Aim of this series: the biaxial strain in the (11-20) plane giving Ba2ZrTiS6 (P-3m1) a mean nearest-neighbour distance of 2.6572 Å within 0.0020 Å, found from runs with rev-vdW-DF2 in CP2K. The runs were limited to -3.6, -2.4, -1.2 and 0 %. No other settings were possible.

The series began at -3.6 %, with a result of 2.6263 Å. The value so far was too low. Since stretching a crystal usually moves its atoms apart, the next run used -2.4 %, on the side this pointed to, and gave 2.6358 Å.

A straight line through the last two runs reached the target at about +0.3 %. The nearest available setting was 0 %, which gave 2.6570 Å. The result lay within the tolerance, so the search stopped there.